The aim is a band gap of 0.245 eV for GaBP2 (P3m1), within 0.010 eV, by changing the biaxial strain in the (0001) plane. Each setting was calculated with LDA, using Elk. The crystal structures themselves had been relaxed beforehand with a different method, PBEsol. One thing to be aware of is that the setting cannot be varied freely. Runs are possible at -0.8, 0, +0.8 and +1.6 % and at no other values.

The first run, at -0.8 %, gives 0.150 eV.

Starting at an extreme setting has a useful consequence here: the value was too low, so every remaining candidate lies on the same side. The next run used 0 % and returned 0.243 eV.

This result is within the tolerance, which ends the search.